# Searching crystals that contain gallium for a target electronic permittivity

The task is to find, among 13 crystals that contain gallium, a crystal whose electronic permittivity lies within 0.200 of 9.974. Candidates are calculated one after the other with PBEsol in the unnamed plane-wave code.

The following table lists the minimum direct gap of each candidate, taken from earlier calculations.

```
candidate	structure	minimum direct gap (eV)
Al2GaInN4	Pm	1.636
LiGaSiSe4	I-4	2.715
Ga2O3	C2/m	2.241
Al2Ga2SiO8	C2/m	3.563
Na2GaInS4	I-4	2.229
AlGaInP3	Cm	1.586
AlGa2In2P5	I-4m2	1.323
LiGaMo2O8	P-1	3.446
Al7GaP8	Pm	1.727
GaAl3N4	Pm	3.477
ZnGa2O4	spinel	2.695
YV2GaO8	I-4	1.883
Na2AlGaS4	I-4	3.048
```

Since earlier results for crystals that contain gallium show that those with a larger minimum direct gap mostly have a lower electronic permittivity, the minimum direct gap of each candidate offered a guide to where its electronic permittivity would lie.

The first result is that of LiGaMo2O8: 3.837.

The result lies below the target. The next candidate therefore has a smaller minimum direct gap: AlGa2In2P5, at 1.323 eV, which gives 10.380.

A straight line through the last two results puts the target at a minimum direct gap of about 1.455 eV. Of the candidates left, AlGaInP3 comes nearest (1.586 eV), and it gives 9.955.

The crystal therefore meets the condition, and no further candidates need to be checked.